### Finding the biaxial strain in its plane that gives ZrTiSn2S8 (single layer) a target mean nearest-neighbour distance

At which biaxial strain in its plane does the mean nearest-neighbour distance of ZrTiSn2S8 (single layer) come to 2.469 Å, within 0.001 Å? This is determined here with PBEsol calculations carried out in GPAW. The calculations are possible at the settings 0, +0.75, +1.5 and +3 % and at no others.

The first calculation, at 0 %, gives 2.463 Å. Stretching a crystal usually moves its atoms apart, as is known from physics. With the current value too low, this fixes the side on which the next setting lies, and +1.5 % was therefore run. Its result was 2.469 Å. This result lies close enough to the target, so no further runs are needed.